Question: at which share of Ti replaced by Zr does the Young's modulus of MgTi2O5 (Cmcm) reach 166.71 GPa, within 2.00 GPa? Calculations with PBEsol in the unnamed code answer it. Runs are possible only at 25, 50, 75 and 100 %.

We start at 100 % and get 158.82 GPa. The first run uses the setting at one end of the range and gives a value that is too low. Only settings on one side remain, so 50 % comes next. It gives 170.96 GPa. A linear estimate places the target at about 68 %. Since 75 % is the nearest available setting, the next run uses it and gives 161.24 GPa. No setting reaches 166.71 GPa within the tolerance. 50 % and 75 % are neighbours, and their results bracket the target, but neither lies within the tolerance. The closest is 50 %, with 170.96 GPa. A straight line between the two results reaches 166.71 GPa at about 61 %.

In order of execution, the runs are as follows.

```
share replaced (%)  Young's modulus (GPa)
100                                158.82
50                                 170.96
75                                 161.24
```